**Finding a target ionisation energy among films that contain zinc**

It is to be determined which of 12 films that contain zinc reaches an ionisation energy of 5.084 eV, with a tolerance of 0.080 eV. The calculations are run one candidate at a time in Quantum ESPRESSO 7.5, with PBE. From earlier calculations, the following values of band gap are available for the candidates:

```
candidate         crystal structure   film  band gap (eV)
ZnHgBiBr(11-20)                P3m1  4.7 Å            1.3
ZnSnAs2(11-20)                 P3m1  4.2 Å            1.3
Zn3Cd2TeSe4(100)               Imm2  6.3 Å            1.5
Mg2ZnO3(001)                   Immm  4.5 Å            0.4
ZnCd2Te3(11-20)                P3m1  6.9 Å            1.5
MgZn2CdS4(11-20)               P3m1  9.9 Å            2.3
Li2ZnCdP2(11-20)                R3m  4.2 Å            1.4
ZnGeP2(110)                   I-42d  3.9 Å            1.3
MgZnCdO3(11-20)                P3m1  9.4 Å            0.8
Zn3Se2S(10-10)               P6_3mc  3.4 Å            2.3
Zn3Cd2S5(11-20)                 R3m  4.0 Å            2.5
CaZnF4(001)                  I4_1/a  5.6 Å            5.1
```

Previous calculations on films that contain zinc mostly show a higher ionisation energy for those with a larger band gap. The search was guided accordingly.

The first candidate is Zn3Cd2TeSe4(100), for which 5.444 eV is obtained. The value lies above the target, and a candidate with a smaller band gap is taken: ZnSnAs2(11-20) (1.3 eV), which gives 5.328 eV. With the result above the target, MgZnCdO3(11-20) is calculated next, as its band gap of 0.8 eV is smaller. This yields 5.107 eV. The target of 5.084 eV is met within the tolerance, so this crystal is the one that was looked for.